# Searching crystals that contain iron for a chosen Debye temperature

Using EAM in LAMMPS, we calculate the Debye temperature of 12 crystals that contain iron one at a time until one reaches 381 K, within 5 K. The table lists the volume per atom of every candidate, taken from earlier calculations.

| candidate | structure | volume per atom (Å³) |
|---|---|---|
| FePd | P4/mmm | 13.1 |
| FeCoNiCu | Pmn2_1 | 11.4 |
| FeCoNi4Pt6 | I4/mmm | 12.7 |
| FeCo2Ni | Cmmm | 11.2 |
| Fe5Ni2Pt3 | P4/mmm | 12.1 |
| FeCo2Pd3 | Cm | 13.2 |
| FePd3 | C2/m | 14.0 |
| Fe2CoNi4Pt | Pmm2 | 11.4 |
| FeCo2Ni | P2/m | 11.2 |
| FePd6Pt | Cmcm | 14.3 |
| FeNi2Pd2Pt | C2 | 12.9 |
| Fe2NiPt | R-3m | 12.0 |

Earlier results for crystals that contain iron show that those with a larger volume per atom mostly have a lower Debye temperature. We use this to guide the choice. The first candidate is FeCo2Ni (P2/m). It gives 390 K. The value is too high. Next comes FeCoNiCu, whose volume per atom of 11.4 Å³ is larger, and it gives 377 K. The result lies within the tolerance of the target, which makes this the crystal we seek.